Out of 9 crystals of space group Cm, one is sought whose longitudinal speed of sound equals 6.25 km/s within 0.20 km/s. The longitudinal speed of sound is computed candidate by candidate with PBEsol in the unnamed plane-wave code. The table below lists the volume per atom for each candidate. These values come from earlier calculations.

| candidate | volume per atom (Å³) |
|---|---|
| AlGa3PN3 | 13.09 |
| Sc3AlGaInN6 | 10.65 |
| Si7Ge4Sn | 21.89 |
| Mg2ZrTi3O10 | 11.82 |
| ZnHg3Te2Se2 | 29.81 |
| K2Li3TlI3Br3 | 30.00 |
| AlGa3Te2S4 | 25.12 |
| Al3In3SbAs4P | 25.84 |
| Sc2GeSnO7 | 13.28 |

In crystals of space group Cm, the longitudinal speed of sound and the volume per atom have mostly varied in opposite directions in earlier results. The search relies on this tendency when choosing candidates.

The search starts with Mg2ZrTi3O10, which gives 8.10 km/s.

The result is above the target. Moving to a larger volume per atom leads to Si7Ge4Sn, whose volume per atom is 21.89 Å³. The calculation gives 6.18 km/s.

This crystal meets the target of 6.25 km/s within the tolerance. Two runs were needed in total.